The aim was to find the biaxial strain in the (001) plane at which Zn6Al3GaO12 (Cm) attained a volume per atom of 10.77 Å³ within 0.01 Å³. Calculations were performed with PBEsol in VASP. Only the settings -1, 0, +1 and +2 % were available for the calculations.

We started at 0 % and obtained 10.68 Å³.

The result was too low, so the next setting was taken on the side indicated by the relation that stretching a crystal usually gives it more volume. +1 % was then calculated, giving 10.77 Å³. The result was accordingly accepted as matching the target of 10.77 Å³, and the search was stopped.